At which biaxial strain in the (0001) plane does the mean nearest-neighbour distance of Y2C (R-3m) reach 2.54 Å, within 0.01 Å? PBE calculations in Quantum ESPRESSO 7.5 answer this. Runs are possible at 0, +1.5, +3 and +4.5 %, and at no other setting.

The search begins at 0 %, which gives 2.48 Å. The current result is too low. We use the fact that stretching a crystal usually moves its atoms apart and choose +1.5 % as the next setting. This run gives 2.50 Å. A straight line through the last two runs reaches the target at about +4.5 %. The nearest available setting, +4.5 %, gives 2.54 Å. We accept this result, since it falls within the tolerance around the target 2.54 Å. The search ends after three runs.